Selecting, from crystals of three elements, a crystal of given minimum direct gap

Which of 11 crystals of three elements has a minimum direct gap of 1.203 eV, within a tolerance of 0.200 eV? To answer this, the minimum direct gap of individual candidates is calculated in turn with mBJ in VASP. The crystal structures used in these calculations had previously been relaxed with PBEsol. The following table lists the known mean atomic mass of each candidate.

```
candidate  structure  mean atomic mass (u)
AlInSe3         C2/m                 75.74
Pb6SeS5         C2/m                123.54
Ti3SiO8         P2/m                 24.97
In2AsP          P3m1                 83.88
LaYO3         P2_1/m                 55.16
LaLuO3         P-3m1                 72.38
MgHgSe2          R3m                 95.71
LuPO4       I4_1/amd                 44.99
LiAg7O4         C2/m                 68.84
BiFeO3           R3c                 62.56
GaAl3N4         P3m1                 25.84
```

For crystals of three elements, previous results suggest that the mean atomic mass and the minimum direct gap tend to move in opposite directions: those with a higher mean atomic mass mostly have a smaller minimum direct gap. This serves as a guide in the present search.

As the first candidate, LaYO3 is calculated, yielding a minimum direct gap of 5.007 eV. The result is above the target, which points to a crystal with a higher mean atomic mass. For MgHgSe2, with a mean atomic mass of 95.71 u, the value obtained is 1.173 eV. The deviation from the target lies within the tolerance. This crystal is accordingly the one sought, found after two runs.